On the strain along [010] under uniaxial stress required for a chosen volume per atom in BaSrTi2O6 (Pm)

We determine the strain along [010] under uniaxial stress at which the volume per atom of BaSrTi2O6 (Pm) reaches 12.38 Å³ to within 0.01 Å³, using PBEsol calculations in Quantum ESPRESSO 7.5. Runs are available exclusively at 0, +0.75, +1.5 and +2.25 %, and no intermediate settings were examined.

The first calculation, at 0 %, gives 12.28 Å³. The present value is too low. Because stretching a crystal usually gives it more volume, the appropriate next setting is +1.5 %, and this yields 12.34 Å³. A linear estimate from the two latest runs gives approximately +2.50 %. Running at the nearest available setting, +2.25 %, yields 12.38 Å³. The target is reproduced within the tolerance, and the search terminates at this point.

The runs described above are listed below in the order in which they were carried out.

```
strain (%)  volume per atom (Å³)
0                          12.28
1.5                        12.34
2.25                       12.38
```